The aim is to find the biaxial strain in its plane at which the electron affinity of CrPS4 (single layer) reaches 5.059 eV, within 0.005 eV. Calculations with PBEsol in VASP 6.6.1 are used. Calculations are available only at -1, -0.5, 0, +0.5 and +1 %.

At 0 %, the first run yields 5.017 eV. This lies below the target. To find the direction, a second run is made at −0.5 %, which gives 4.992 eV. Fitting a straight line to the last two runs puts the target near +0.84 %. At +1 %, the nearest available setting, the result is 5.061 eV. The result meets the target of 5.059 eV within tolerance, so the search stops here, after three runs.

The runs, listed in the order in which they were made:

| strain (%) | electron affinity (eV) |
|---|---|
| 0 | 5.017 |
| −0.5 | 4.992 |
| 1 | 5.061 |